Target: a substitution energy of 0.96 eV, give or take 0.20 eV. Candidates: 11 point defects in crystals that contain gallium. Method: PBEsol in the unnamed code, one crystal per run.

For every candidate, the change in volume per atom is available from earlier calculations. They are listed below.

```
candidate   crystal structure                                                                 defect  change in volume (%)
ZnAlGaSe4                 I-4                                             Ge-doped, cell of 35 atoms                  0.55
GaP                  wurtzite  Cd-doped, −0.75% biaxial strain in the (0001) plane, cell of 36 atoms                  0.83
AlGa3O6                    Cm                                             Si-doped, cell of 30 atoms                  0.62
Zn2GaNO2               Cmc2_1                                             Cd-doped, cell of 36 atoms                  1.95
MnGa2Se4                  I-4                                             Al-doped, cell of 35 atoms                 -0.55
Sc5GaN6                  C2/m                                             Cd-doped, cell of 24 atoms                  1.39
Ga4Ru3                   C2/m    Hg-doped, −0.5% biaxial strain in the (100) plane, cell of 35 atoms                  0.41
GaAgO2                   R-3m                                             Pb-doped, cell of 52 atoms                  3.02
GaIn3GeTe5               Imm2                                              P-doped, cell of 30 atoms                 -2.19
GaCuO2                 Pna2_1                                              S-doped, cell of 32 atoms                  3.23
GaAlP2                    R3m                                             Ge-doped, cell of 28 atoms                 -0.58
```

Among point defects in crystals that contain gallium, a larger change in volume per atom has mostly gone with a higher substitution energy in earlier results, so the search uses that. First candidate: Pb-doped GaAgO2. Its substitution energy comes out at 3.88 eV. Too high. So next a crystal with a smaller change in volume per atom: Cd-doped GaP, whose change in volume per atom is 0.83 %. It gives 1.51 eV. On a straight line through the last two points, the target needs a change in volume per atom of roughly 0.32 %. Nearest among those left: Hg-doped Ga4Ru3, at 0.41 %. It gives 1.02 eV. So this is the crystal we were looking for.